Here the task was to find, among 11 films with (11-20) faces, a crystal with an ionisation energy of 6.2 eV (tolerance 0.1 eV). We worked through them one by one with r2SCAN calculations in VASP.

From earlier calculations we already had the band gap of each candidate, listed below.

| candidate | crystal structure | film | band gap (eV) |
|---|---|---|---|
| ScInCu2O4(11-20) | P-3m1 | 6.5 Å | 0.9 |
| MgHgTe2(11-20) | R3m | 6.9 Å | 1.6 |
| Be4CdSe2S3(11-20) | R3m | 3.6 Å | 3.6 |
| Si2Ge2SnC(11-20) | P3m1 | 7.6 Å | 0.2 |
| MgZn4S5(11-20) | R3m | 3.9 Å | 3.6 |
| BeCdHgSe3(11-20) | P3m1 | 4.1 Å | 2.4 |
| Hg2SeS(11-20) | P3m1 | 8.5 Å | 1.1 |
| Cd3SeS2(11-20) | P-3m1 | 7.7 Å | 0.6 |
| GaInAs2(11-20) | P3m1 | 10.4 Å | 1.3 |
| Li2HCl(11-20) | R-3m | 5.0 Å | 4.0 |
| AlGaSbAs(11-20) | P3m1 | 6.3 Å | 0.7 |

Earlier results for films with (11-20) faces showed that those with a larger band gap mostly had a higher ionisation energy. We used that to guide the choice.

The search began with GaInAs2(11-20), at 5.3 eV. To bring the value up, the next pick had a larger band gap. It was Be4CdSe2S3(11-20), whose band gap was 3.6 eV, and the result was 6.7 eV. We drew a straight line through the last two points, which hit the target at a band gap of about 2.8 eV. The closest remaining candidate was BeCdHgSe3(11-20) (2.4 eV), and it came out at 6.2 eV. So this crystal was the one, and the search ended.